Finding the thickness of a film with (010) faces that gives NbVO5 (Cm) a target minimum direct gap

This workflow looks for the thickness of a film with (010) faces that brings the minimum direct gap of NbVO5 (Cm) to 2.127 eV, with a tolerance of 0.020 eV. The calculations use PBE in VASP 6.6.1. Runs are available only at the following settings: 3.7, 5.6, 7.5 and 9.3 Å.

The starting point is 9.3 Å, and the result there is 1.810 eV. The first run used the setting at one end of the available range, and its result was too low. Only settings on one side of it remain, so the next run uses 5.6 Å, which gives 2.125 eV. This value matches 2.127 eV within the tolerance, which ends the search.